Finding the share of Sb replaced by As that gives Mg3Sb2 (P-3m1) a chosen maximum zone-centre vibration frequency

In this example we want to find the share of Sb replaced by As at which the maximum zone-centre vibration frequency of Mg3Sb2 (P-3m1) comes to 357.84 cm⁻¹, within 3.00 cm⁻¹. We answer this with calculations using r2SCAN in VASP 6.6.1. Only 0, 25, 50, 75 and 100 % are available as settings for the runs, and any answer must be chosen from among them.

A first run at 25 % gives us 312.12 cm⁻¹. So far the result is too low. With only one point we do not know which way the setting should move, so a second run at 50 % follows, giving 323.86 cm⁻¹. That step helped, though not enough. Going further, to 100 %, we get 356.79 cm⁻¹. The result lies within the tolerance, which means the search is finished. Reaching 357.84 cm⁻¹ took three runs.